## Locating a target minimum direct gap among crystals of three elements

The search concerns 11 crystals of three elements, of which one with a minimum direct gap of 3.6 eV (within 0.2 eV) is wanted. Each minimum direct gap is calculated separately with BLYP in SIESTA.

Earlier calculations give the following values of the formation energy for the candidates.

| candidate | formation energy (eV/atom) |
|---|---|
| SrZrO3 (I4/mcm) | -3.5647 |
| Li3TaO4 (Pmn2_1) | -2.7303 |
| Al4AsP3 (R3m) | -0.8566 |
| Li3PO4 (Pmn2_1) | -2.4376 |
| Sc4AlN5 (R-3m) | -2.0169 |
| YTaO4 (P2/c) | -3.5918 |
| Hf3TiO8 (Amm2) | -3.5943 |
| V2CdO6 (C2/m) | -2.3306 |
| PbZrO3 (cubic perovskite) | -2.6377 |
| KNaTe (Pnma) | -1.1899 |
| Li4CdP2 (R-3m) | -0.6698 |

It is known from earlier results for crystals of three elements that the minimum direct gap is mostly smaller when the formation energy is higher. The search is directed accordingly.

For KNaTe, taken first, the minimum direct gap is found to be 1.9 eV.

As the value is too low, V2CdO6 is calculated next, its formation energy being lower at -2.3306 eV/atom. The result is 2.4 eV.

The result falls short of the target, and a candidate with a lower formation energy is therefore chosen, namely SrZrO3 (-3.5647 eV/atom). It yields 3.6 eV.

The crystal sought is thus found after three runs.